The aim is to find the biaxial strain in the (010) plane at which TiSiO4 (Cmmm) has a strain normal to the plane of 0.26 %, within 0.03 %. The runs were made with PET-OMat-S in UPET 0.3.1. Runs are possible at -1.6, -0.8, +0.8 and +1.6 %, and not at any setting in between.

The result of the first run, at +1.6 %, is −0.25 %. It is known that a crystal that is stretched in a plane usually gets thinner across it. As the value obtained so far is too low, the search moves to −0.8 %, and the result there is 0.13 %. A linear estimate from the last two results places the target near −1.62 %, so the next run is at −1.6 %, the closest setting. It gives 0.26 %. This result, 0.26 % at −1.6 %, lies within the tolerance, and the search ends after three runs.

The table below lists every run described above, in the order in which it was made.

| strain (%) | normal strain (%) |
|---|---|
| 1.6 | −0.25 |
| −0.8 | 0.13 |
| −1.6 | 0.26 |